For AlCuO2 (P6_3/mmc), the volume per atom should reach 9.80 Å³, give or take 0.02 Å³. The setting varied is the biaxial strain in the (10-10) plane, and each run uses PBEsol in Quantum ESPRESSO 7.5. Runs are available only at the following settings: -0.8, 0, +0.8 and +1.6 %.

At +0.8 %, the starting point, the result is 10.04 Å³. At this point the value is too high. We know that stretching a crystal usually gives it more volume. Following that, the next choice is 0 %, and the result is 9.92 Å³. A linear estimate based on the last two runs suggests -0.80 %. Since -0.8 % is the nearest setting available, that is where the next run goes. It gives 9.81 Å³. The result lies within the tolerance, and the search is finished.